**Adjusting biaxial strain in the (001) plane to set the strain normal to the plane of SiO2 (P1)**

This search determines the biaxial strain in the (001) plane that brings the strain normal to the plane of SiO2 (P1) to 0.473 %, within 0.060 %. Calculations use Vashishta and are performed in LAMMPS 22 Jul 2025. Runs are available only at the following settings: -1, -0.5, +0.5 and +1 %.

At −1 %, the calculated value is 0.593 %. Because a crystal that is stretched in a plane usually gets thinner across it, and the value obtained so far is too high, the search moves to −0.5 %. This run gives 0.308 %. The search ends without a setting that satisfies the tolerance. Adjacent settings −1 % and −0.5 % bracket the target of 0.473 %, but both miss it by more than the tolerance. −1 % comes closest, with 0.593 %. By linear interpolation, the target would be reached at about −0.79 %.